Calculations with PBEsol in VASP 6.6.1 are used to determine the strain along [0001] under uniaxial stress at which the band gap of Sc2AlN3 (P-3m1) equals 0.227 eV, within a tolerance of 0.008 eV. Each run must use one of the following settings: -1.6, -0.8, 0, +0.8 and +1.6 %.

At 0 %, the calculation yields 0.265 eV. The result exceeds the target. With only one run, the direction is not yet known, so -0.8 % is tried next, giving 0.225 eV. This result lies within the tolerance of the target, and the search ends here. By interpolation, the setting giving exactly 0.227 eV is about -0.760 %.